Lattice parameter b of GaAl3N4 (Pm) as a function of share of Al replaced by Sc

Which share of Al replaced by Sc gives GaAl3N4 (Pm) a lattice parameter b of 3.3651 Å, within 0.0200 Å? Runs with PBE in Quantum ESPRESSO 7.5 settle it. Calculations can be done at 0, 33.3, 66.7 and 100 % and at no other setting.

The search starts at 100 %, with a result of 3.6167 Å. Starting at the extreme setting left a value that is too high. Every remaining setting lies on one side. The next run uses 66.7 % and gives 3.3547 Å. 66.7 % gives 3.3547 Å. That meets the target, after two runs. Interpolation puts the exact value of 3.3651 Å at about 68.0 %.